## Finding a specified minimum direct gap among crystals of space group R-3m

This protocol describes a search through 8 crystals of space group R-3m for a minimum direct gap of 1.921 eV, within 0.100 eV. The candidates are calculated one by one with SIESTA at the BLYP+D3(BJ) level. The table below lists the mean nearest-neighbour distance of each candidate, known from earlier calculations.

| candidate | mean nearest-neighbour distance (Å) |
|---|---|
| Mg2PI | 2.721 |
| NaN3 | 1.527 |
| Ba2PI | 3.310 |
| KN3 | 1.613 |
| Ca2PI | 2.938 |
| MgCl2 | 2.518 |
| Sr2PI | 3.119 |
| LiN3 | 1.461 |

Earlier results for crystals of space group R-3m show that those with a larger mean nearest-neighbour distance mostly have a smaller minimum direct gap. This guides the choice of the next candidate. The first calculation, for Ba2PI, gives 1.566 eV. Too low. The next candidate should have a smaller mean nearest-neighbour distance, so we take Sr2PI, whose mean nearest-neighbour distance is 3.119 Å. Result: 1.827 eV. Hence this crystal is the one we set out to find, and the search ends.